### Search for a target shear modulus among crystals that contain bismuth

The search seeks, among 11 crystals that contain bismuth, one with a shear modulus of 29 GPa to within 2 GPa, calculating each candidate in turn with MACE-MPA-0 in MACE. The formation energy of each candidate, known from earlier calculations, is listed below.

| candidate | formation energy (eV/atom) |
|---|---|
| LiNiRhBi (F-43m) | −0.14 |
| K6BiAs (P4/mmm) | −0.30 |
| KHf2BiO6 (Amm2) | −2.85 |
| YBiO4 (I4_1/amd) | −2.00 |
| LaRu2BiO6 (R3) | −1.67 |
| ScGaBi2O6 (R3) | −2.09 |
| YMnBi2 (I4/mmm) | −0.28 |
| MgGeBiN (P3m1) | −0.13 |
| Ba2TaBiO6 (C2/m) | −2.70 |
| Au10SnBi (C2) | 0.00 |
| Ba2ScBiO6 (Fm-3m) | −2.56 |

In earlier results for crystals that contain bismuth, those with a higher formation energy mostly showed a lower shear modulus. Candidates are chosen with this in mind. For Ba2TaBiO6, the first candidate, the shear modulus comes out as 40 GPa. The value is too high. ScGaBi2O6 is calculated next, because its formation energy of −2.09 eV/atom is higher. The result is 41 GPa. The value for ScGaBi2O6 runs against the expected trend, and formation energy alone does not determine the outcome. To lower the result, YBiO4, with a higher formation energy of −2.00 eV/atom, is calculated next: 30 GPa. The search ends with YBiO4, whose value of 30 GPa meets the target.